The aim is to find which of 11 films with (100) faces has an electron affinity of 0.94 eV, to within 0.10 eV. The electron affinity is calculated for one candidate at a time with HSE06@PBE in GPAW. Note on method: the structures were relaxed with r2SCAN ahead of, and independently of, the calculations reported here.

Earlier calculations give the following values of band gap for the candidates.

\begin{tabular}{lrrr}
\hline
candidate & crystal structure & film & band gap (eV) \\
\hline
Al2InP3(100) & Imm2 & 7.9 Å & 2.2 \\
YOF(100) & P4/nmm & 5.7 Å & 4.8 \\
Zn3TeSeS(100) & Imm2 & 8.1 Å & 2.4 \\
AlGa2Sb3(100) & Imm2 & 8.7 Å & 1.2 \\
Ga2O3(100) & C2/m & 17.9 Å & 3.9 \\
Li2SO4(100) & P2\_1/c & 8.1 Å & 7.6 \\
Ga5P4N(100) & Imm2 & 5.6 Å & 1.4 \\
GaTlTe2(100) & I4/mcm & 12.5 Å & 1.1 \\
NaBF4(100) & Cmcm & 10.2 Å & 10.2 \\
GeSnO4(100) & P-42\_1m & 6.9 Å & 3.4 \\
Ga2InAs2P(100) & Imm2 & 6.1 Å & 1.1 \\
\hline
\end{tabular}

Previous results show a tendency, within films with (100) faces, for a larger band gap to go with a smaller electron affinity. This informs the order in which candidates are examined.

The search starts with GaTlTe2(100), which gives 4.55 eV.

This is too high, so a crystal with a larger band gap comes next: Li2SO4(100), whose band gap is 7.6 eV. It gives 0.90 eV.

With this the search is complete after two runs: this is the crystal required.